The task is to find the biaxial strain in the (001) plane that brings the mean nearest-neighbour distance of Ag (fcc) to 2.85 Å, within 0.01 Å. Each run uses PBE+D3(BJ) in VASP. Runs are possible at -3, -2, -1 and 0 % only.

The first run, at 0 %, gives 2.88 Å. So far the result is too high, and stretching a crystal usually moves its atoms apart. The next run therefore uses -2 % and yields 2.82 Å. A straight line through the two latest results meets the target near -1.0 %. The closest available setting is -1 %, which gives 2.85 Å. This meets the target of 2.85 Å within the tolerance, so no further run follows.